**Determination of the pressure at which Be4I5Br3 (P1) attains a target density**

The aim is to find the pressure at which the density of Be4I5Br3 (P1) equals 4.115 g/cm³ to within 0.020 g/cm³. Calculations were performed with r2SCAN+D3(BJ) in VASP 6.6.1. The computed settings are restricted to 0, 0.5, 1 and 1.5 GPa.

Starting at 1 GPa, the calculation gives 4.279 g/cm³. It is known that pressure raises the density. As the value so far is too high, the next run used 0 GPa and yielded 3.932 g/cm³. The last two results, connected by a straight line, meet the target at about 0.53 GPa. At 0.5 GPa, the closest available setting, the result is 4.128 g/cm³. This is within the tolerance, and the search ends after three runs.